For TiCu (P4/nmm), the thickness of a film with (101) faces is sought at which the density of states near the Fermi level comes to 1.00 states/eV per atom, with a tolerance of 0.01 states/eV per atom. Each run is a PBE calculation in SIESTA. Calculations are available only at 8.3, 11.1, 13.8 and 16.6 Å.

The first run, at 16.6 Å, gives 0.80 states/eV per atom. A value that is too low at the extreme setting of the range leaves only one direction open. The search continued with 13.8 Å and obtained 0.81 states/eV per atom. This moved toward the target without reaching it. Continuing in the same direction to 11.1 Å gives 0.89 states/eV per atom. The result approached the target but did not reach it. A further step to 8.3 Å gives 1.01 states/eV per atom. With this result inside the tolerance, the search is complete.